Among 12 crystals that contain antimony, we look for one with a volume per atom of 15.55 Å³ within 0.70 Å³, calculating the volume per atom with PBE in VASP for one candidate at a time. The mean atomic mass of each candidate is already known and appears in the following table.

| candidate | structure | mean atomic mass (u) |
|---|---|---|
| BiSb | R3m | 165.37 |
| Al4B4Sb5As3 | P3m1 | 61.55 |
| Na4TaSbAs4 | I222 | 69.44 |
| ZrFe4Sb2 | P4_2/mnm | 79.73 |
| AlB5Sb3N3 | Pm | 40.69 |
| B3SbN4 | P-43m | 26.28 |
| InAu2Sb | P-6m2 | 157.63 |
| GaIn3Au3Sb | R3m | 140.86 |
| BaMn4Sb12 | Im-3 | 106.95 |
| B2SbN | Cm | 39.35 |
| Au4SnSb | R3 | 171.39 |
| Al2Ga2InSbAs4 | Cm | 72.97 |

The choice follows a trend from earlier results for crystals that contain antimony: where the mean atomic mass is higher, the volume per atom is mostly larger as well. The search starts at BaMn4Sb12, whose volume per atom is 24.34 Å³. Since the result is too high, the next candidate has a lower mean atomic mass. We choose AlB5Sb3N3 (40.69 u) and obtain 15.29 Å³. The result matches the target within the tolerance, which identifies this crystal as the one sought.